# A screen of films with (11-20) faces for a chosen electron affinity

The task: find, among 8 films with (11-20) faces, one with an electron affinity of 4.302 eV, to within 0.020 eV. Each candidate is calculated separately with LDA in VASP. Geometry: relaxed with PBEsol before the calculations shown here.

Each candidate's band gap has been calculated before. The values are listed below.

```
candidate,crystal structure,film,band gap (eV)
Ge3TeSeS(11-20),P3m1,7.9 Å,0.666
Ga2SbAs(11-20),R3m,4.2 Å,1.121
ZnSiCS(11-20),R3m,9.9 Å,0.989
Al5Sb3As2(11-20),–,"11 Å, As at the surface",1.216
Zn2SeS(11-20),P3m1,7.8 Å,2.328
ZnGeN2(11-20),R3m,4.8 Å,0.596
SiGe2Sn(11-20),R3m,"8.2 Å, H-capped",0.945
SiGe(11-20),R-3m,"7.9 Å, H-capped",1.111
```

Among films with (11-20) faces, earlier results link band gap and electron affinity: those with a larger band gap mostly have a smaller electron affinity. This helps us pick.

We start with SiGe(11-20). The result is 3.585 eV. Too low. We move to a smaller band gap and pick ZnGeN2(11-20), whose band gap is 0.596 eV. This gives 5.321 eV. A straight line through the last two results reaches the target at a band gap near 0.898 eV. The closest candidate still left is SiGe2Sn(11-20) (0.945 eV), which gives 3.715 eV. A straight line through the last two results puts the target at a band gap of about 0.817 eV. Of the remaining candidates, Ge3TeSeS(11-20) comes nearest (0.666 eV). It gives 4.295 eV. So the search ends with this crystal, close enough to 4.302 eV.